The search looked for a minimum direct gap of 0.466 eV, within 0.100 eV, among 12 films with (100) faces. Each candidate was calculated in turn in the unnamed plane-wave code at the r2SCAN+rVV10 level.

The mean nearest-neighbour distance of each candidate, known from earlier calculations, was as follows.

```
candidate	crystal structure	film	mean nearest-neighbour distance (Å)
Sr2Ca2BiSbO(100)	I4mm	4.8 Å	2.70
BeCdSn2P4(100)	I-4	14.2 Å	2.31
Cu2GeTeS2(100)	Imm2	7.8 Å	2.28
CuSbS2(100)	Pnma	6.0 Å	2.36
Na3LiAgBr2Cl3(100)	Imm2	7.9 Å	2.62
Ca4P2O(100)	I4/mmm	11.3 Å	2.50
BaSrCa2Sb2O(100)	I4mm	9.6 Å	2.74
GaAg2BS4(100)	I-4	11.0 Å	2.12
KLaTiO4(100)	P4/nmm	5.7 Å	2.09
AlCu2BS4(100)	I-4	10.1 Å	2.03
ThHfSi2O8(100)	I-4m2	6.9 Å	1.73
Sr3SiO(100)	Pnma	10.6 Å	2.63
```

Earlier results for films with (100) faces showed that those with a larger mean nearest-neighbour distance mostly had a smaller minimum direct gap, and this guided the choice of candidates.

The search began with AlCu2BS4(100), which gave 1.202 eV. To bring the value down, GaAg2BS4(100) was calculated next, its mean nearest-neighbour distance being 2.12 Å and thus larger. The result was 1.613 eV. GaAg2BS4(100) went against the expected trend, moving away from the target, which showed that more than the mean nearest-neighbour distance mattered. A candidate with a larger mean nearest-neighbour distance was needed because the result was too high. CuSbS2(100), with 2.36 Å, gave 0.337 eV. A linear estimate from the last two results placed the target near a mean nearest-neighbour distance of 2.34 Å. The closest candidate left was BeCdSn2P4(100), with 2.31 Å, which gave 0.310 eV. The result for BeCdSn2P4(100) moved away from the target, against the rule of thumb, so the mean nearest-neighbour distance was not all that counted. Since the value fell short of the target, the next candidate was Cu2GeTeS2(100), with a smaller mean nearest-neighbour distance of 2.28 Å. Its result was 0.451 eV. After five runs, Cu2GeTeS2(100) gave 0.451 eV, which met the target.